The question is at which strain along [010] under uniaxial stress the uniaxial stress of PdTeSe (C2/m) reaches 0.608 GPa, within 0.100 GPa. Calculations with PET-OMat-S in UPET answer it. Runs are available only at -1.5, -0.75, +0.75 and +1.5 %.

Run one is at -1.5 % and gives -1.139 GPa.
So far the result is too low. Because more stretching needs more tensile stress, the search moved to +0.75 %. That run gave 0.570 GPa.
No further runs are needed. The tolerance is met.